### Matching a target static permittivity within crystals that contain chlorine

This search goes through 12 crystals that contain chlorine to find one with a static permittivity of 16.0, within 0.4. The static permittivity is calculated for one candidate at a time, using PBEsol in VASP.

We start from the minimum direct gap of the candidates, which earlier calculations have already provided.

| candidate | structure | minimum direct gap (eV) |
|---|---|---|
| CsNaCl2 | Cmcm | 4.70 |
| LiNbCl6 | R-3 | 2.19 |
| Li4BN2Cl | P4/mmm | 2.60 |
| NaLiBrCl | R3m | 4.48 |
| Cs2SnBrCl5 | I4mm | 2.19 |
| Mg4AsCl5 | P-62m | 2.48 |
| Na5Br2Cl3 | C2/m | 4.48 |
| HfBN2Cl | I-4m2 | 3.17 |
| BaSrCl4 | P4/mmm | 5.03 |
| Li2BrCl | P3m1 | 5.04 |
| Sr3SbCl3 | Pm-3m | 1.50 |
| Sr2NCl | R-3m | 1.77 |

Among crystals that contain chlorine, a larger minimum direct gap has mostly gone together with a lower static permittivity in earlier results, which helps guide the choice here.

Our first calculation is for NaLiBrCl. The result is 9.2. Too low, so the next candidate should have a smaller minimum direct gap. We take Mg4AsCl5 (2.48 eV) and get 10.1. The result is below the target, so we move to a smaller minimum direct gap and try Sr3SbCl3, at 1.50 eV. It gives 15.9. This is close enough to the target of 16.0, so the search ends with this crystal after three runs.